## Finding the biaxial strain in the (001) plane that gives SrO2 (Cmcm) a set density

Find, with r2SCAN in the unnamed code, the biaxial strain in the (001) plane that gives SrO2 (Cmcm) a density of 3.746 g/cm³ within 0.009 g/cm³. The search is restricted to the settings -1, 0, +1 and +2 %.

Start at 0 %, which gives 3.811 g/cm³. So far the value is too high, and stretching a crystal usually lowers its density. This points to +1 %, giving 3.747 g/cm³. The result is close enough to 3.746 g/cm³, so the search is complete after two runs.